Using PBE in GPAW, we calculate the effective electron mass of 10 crystals that contain germanium one by one until a value of 0.606 mₑ, within 0.020 mₑ, is found. All structures used here were relaxed beforehand with PBEsol.

Values of the band gap are already available for all candidates from earlier calculations and are summarized in the following table.

| candidate | structure | band gap (eV) |
|---|---|---|
| GeSnF4 | C222_1 | 3.522 |
| Si3GeC4 | Cm | 2.291 |
| Y2SiGeO7 | Cm | 4.612 |
| Li2GeN2 | I4/mmm | 1.435 |
| SiGe2CN4O2 | P1 | 3.486 |
| GePb2O6 | C2 | 0.301 |
| GePbTeSe | R3m | 0.435 |
| SiGeSn2O8 | Immm | 1.497 |
| SiGeSn2N4 | Pmc2_1 | 0.632 |
| ZnGeN2 | Pna2_1 | 1.915 |

For crystals that contain germanium, earlier results indicate that the effective electron mass is mostly larger when the band gap is larger. The search makes use of this.

1. We start with ZnGeN2, which gives 0.187 mₑ.
2. Since the result is too low, the next candidate should have a larger band gap. We choose GeSnF4, with 3.522 eV, and obtain 0.764 mₑ.
3. A linear estimate from the last two results places the target near a band gap of 3.082 eV. The closest remaining candidate is SiGe2CN4O2 (3.486 eV), which yields 0.598 mₑ.

No further crystals need to be examined, since this one meets the target within the tolerance.